From 9 crystals of the Cu3Au type, a crystal is to be identified whose density is 10.22 g/cm³, within 0.20 g/cm³. The density is obtained one candidate at a time from LDA calculations in Quantum ESPRESSO.

The candidates are listed below together with their known mean atomic mass.

```
candidate  mean atomic mass (u)
Cu3Ir                        96
Ti3Hg                        86
Ni3Si                        51
Ni3Pb                        96
BaPb3                       190
Ni3Sn                        74
Ni3Ge                        62
ZrHg3                       173
Co3Ni                        59
```

Among crystals of the Cu3Au type, a higher mean atomic mass has in earlier results mostly gone with a higher density, and the search is guided accordingly.

Starting with Co3Ni, the calculated density is 9.74 g/cm³.

Since the value is too low, a candidate with a higher mean atomic mass is chosen, namely Ni3Sn (74 u). The calculation gives 10.16 g/cm³.

This crystal therefore satisfies the condition, and the search ends after two runs.